**Searching films that contain zinc for a chosen work function**

Using the unnamed code with r2SCAN, the work function is calculated for one candidate at a time, to find which of 12 films that contain zinc has a value of 5.051 eV, within 0.040 eV.

The mean nearest-neighbour distance of each candidate is already known from earlier calculations and is listed in the table below.

| candidate | crystal structure | film | mean nearest-neighbour distance (Å) |
|---|---|---|---|
| Sr3Zn3Au11Pt4(100) | – | 11 Å, Pt at the surface | 2.73 |
| ZnAuPd2(101) | – | 9 Å, Au at the surface | 2.58 |
| MgZnCuP2(11-20) | – | 8 Å, Cu at the surface | 2.36 |
| Zn2Al7(10-10) | P-31m | 16.9 Å | 2.74 |
| LaMg2Zn2(100) | I4/mmm | 6.5 Å | 2.74 |
| Zn2Ag(10-10) | P6_3/mmc | 8.8 Å | 2.57 |
| Zn2InTe3(001) | – | 9 Å, Zn at the surface | 2.82 |
| Mg2ZnAg(110) | Heusler | 9.4 Å | 2.84 |
| ZnNiSe2(11-20) | R-3m | 3.6 Å | 2.31 |
| ZnCuAgPt(110) | – | 9 Å, Ag at the surface | 2.60 |
| Ca5Zn4Co6Si10(100) | – | 10 Å, Zn at the surface | 2.43 |
| Zn2Cu2AgPdPt2(110) | – | 9 Å, Pd at the surface | 2.59 |

Earlier results for films that contain zinc show that those with a larger mean nearest-neighbour distance mostly have a lower value of the work function. This was used to guide the choice of candidates. The first calculation is for Zn2Ag(10-10) and gives 4.269 eV. The value is too low. The next choice is therefore ZnNiSe2(11-20), which has a smaller mean nearest-neighbour distance of 2.31 Å, and its result is 5.051 eV. The result is within the tolerance, which means this crystal is the answer, found after two runs.